## Finding the pressure that gives CoNi2WO6 (R3) a target mean nearest-neighbour distance

At what pressure does CoNi2WO6 (R3) reach a mean nearest-neighbour distance of 1.953 Å, to within 0.001 Å? To find out, we run PBE calculations in GPAW at several settings. The settings available for a run are 0, 2, 4, 6 and 8 GPa, and nothing in between.

Our first setting is 4 GPa, which gives 1.949 Å. We know that pressure usually brings the atoms closer together. With the current value too low, the workflow steps to 0 GPa and obtains 1.956 Å.

Drawing a straight line through the last two points puts the target near 1.7 GPa. We run at 2 GPa, the closest setting we can use, and get 1.953 Å. The result falls within the tolerance, which completes the search.